## Minimum direct gap across crystals with the rock-salt structure: locating a target value

Among 10 crystals with the rock-salt structure, we seek one whose minimum direct gap is 3.167 eV within 0.100 eV, calculating candidates one by one with HSE06 in VASP. Before these calculations, the geometries were relaxed with PBEsol. Known values of mean atomic mass for the candidates are as follows.

| candidate | mean atomic mass (u) |
|---|---|
| BaSe | 108.2 |
| CaSe | 59.5 |
| BaO | 76.7 |
| MgSe | 51.6 |
| SrTe | 107.6 |
| CsF | 76.0 |
| SrSe | 83.3 |
| LiH | 4.0 |
| NaH | 12.0 |
| NaBr | 51.4 |

Earlier results for crystals with the rock-salt structure show that those with a higher mean atomic mass mostly have a smaller minimum direct gap, and this guides the choice of candidates.

First, CsF is calculated, giving a minimum direct gap of 7.528 eV.

With the result above the target, the search moves to a higher mean atomic mass and takes BaSe (108.2 u), which gives 3.020 eV.

Following a straight line through the two latest results, the target lies at a mean atomic mass near 107.2 u, so SrTe (107.6 u), the nearest remaining candidate, is tried and gives 3.231 eV.

This crystal is the one sought, which ends the search after three runs.